For Se (P3_221), the biaxial strain in the (0001) plane giving a strain normal to the plane of -0.296 % within 0.040 % is sought by calculation (r2SCAN+D3(BJ), VASP). The calculations can be done at -1, -0.5, +0.5 and +1 % and at no other settings.

Run 1, at -1 %, gives 0.458 %. Current value: too high. Since a crystal that is stretched in a plane usually gets thinner across it, the next setting is +0.5 %. Result: -0.213 %.

Right direction, too short a step. Run at +1 %: -0.424 %. +0.5 % and +1 % are adjacent settings. The target -0.296 % lies between their results, but neither is within tolerance. Closest: +0.5 %, with -0.213 %. Linear interpolation between the two reaches the target at about +0.70 %.